Tuning the volume per atom of Ti2N (I4_1/amd) by pressure

The question was at which pressure the volume per atom of Ti2N (I4_1/amd) reaches 11.82 Å³, within 0.02 Å³. We answered it with GFN1-xTB calculations in tblite. Calculations could be set up at 0, 2.5, 5 and 7.5 GPa and at no other settings.

The search began at 0 GPa. The result was 12.24 Å³. Because pressure lowers the volume per atom and the last result was too high, the next setting followed directly: 5 GPa. Its run gave 11.94 Å³. Following a straight line through the last two points, the target should be reached near 7.0 GPa. We used 7.5 GPa, the nearest available setting, and obtained 11.81 Å³. This was within the tolerance, so the search ended after three runs.